# FeCo2 (C2/m): setting the density by means of the strain along [001] under uniaxial stress

Which strain along [001] under uniaxial stress brings the density of FeCo2 (C2/m) to 9.018 g/cm³, within 0.006 g/cm³, was established by successive PBEsol calculations with VASP 6.6.1. Calculations are available only at -1.5, -0.75, 0, +0.75 and +1.5 %, so the search is confined to these settings.

The search begins at -1.5 %, where the value is 9.067 g/cm³. It is known that stretching a crystal usually lowers its density. As the result so far was too high, the search continued with 0 %, yielding 9.007 g/cm³. Between -1.5 % and 0 % the value passes through the target, so -0.75 % is chosen next. It gives 9.036 g/cm³. Although the target of 9.018 g/cm³ lies between the values obtained at the neighbouring settings -0.75 % and 0 %, neither value is within the tolerance, so the search found no setting. The nearest result, 9.007 g/cm³, belongs to 0 %, and interpolating along a straight line gives about -0.28 % as the point where the target would be reached.